Which of 15 point defects in crystals that contain gallium has a defect formation energy of 1.1 eV, within 0.1 eV? We calculate the defect formation energy for one candidate at a time, with PBE in CP2K. Here is the maximum shift of a host atom of each candidate, as known from earlier calculations.

| candidate | crystal structure | defect | max. shift of a host atom (Å) |
|---|---|---|---|
| ScAlGa2N4 | P-42m | Al-on-Ga antisite, cell of 32 atoms | 0.07 |
| GaInAsP | I2_12_12_1 | P-on-Ga antisite, cell of 32 atoms | 0.07 |
| Ga3Sb2As | Imm2 | As-on-Ga antisite (next to 2 As and 2 Sb), cell of 30 atoms | 0.22 |
| AlGaIn2N4 | Cm | In-on-Ga antisite (site 1 of 2), cell of 32 atoms | 0.16 |
| Al2Ga3As3P2 | R3m | Ga-on-P antisite (next to 4 Al), cell of 30 atoms | 0.10 |
| AlGaInSb3 | P3m1 | Sb vacancy (next to 3 Al and 1 Ga), cell of 23 atoms | 1.17 |
| CaGaGeH | P3m1 | H interstitial, cell of 37 atoms | 0.15 |
| AlGaNi2 | Heusler | Al-on-Ni antisite, cell of 32 atoms | 0.11 |
| AlGaInP3 | P3m1 | P-on-Ga antisite, cell of 24 atoms | 0.17 |
| AlGa2P3 | P3m1 | Al-on-Ga antisite (site 3 of 4), cell of 48 atoms | 0.01 |
| GaInTeSe | – | In vacancy, sheet, cell of 35 atoms | 1.47 |
| Ga3InAsP3 | P3m1 | P-on-As antisite, cell of 32 atoms | 0.10 |
| Sc2AlGaN4 | P4/mmm | N vacancy (next to 1 Al, 1 Ga and 4 Sc), cell of 31 atoms | 0.28 |
| GaRu3 | P6_3/mmc | Ga-on-Ru antisite, cell of 24 atoms | 0.10 |
| GaAlP2 | P4/mmm | Al-on-P antisite (next to 4 Al and 2 Ga), cell of 32 atoms | 0.19 |

Earlier data on point defects in crystals that contain gallium show a trend. Those with a larger maximum shift of a host atom mostly also have a higher defect formation energy. We let this trend guide the search. The Al-on-Ga antisite in AlGa2P3 goes first. It gives −0.4 eV. The result lies below the target. The next candidate needs a larger maximum shift of a host atom. We take the N vacancy in Sc2AlGaN4 (0.28 Å) and get 2.7 eV. A straight line through the last two results puts the target at a maximum shift of a host atom of about 0.14 Å. The H interstitial in CaGaGeH comes nearest among those left, with 0.15 Å. It gives 1.1 eV. This is the crystal we are looking for, so the search ends.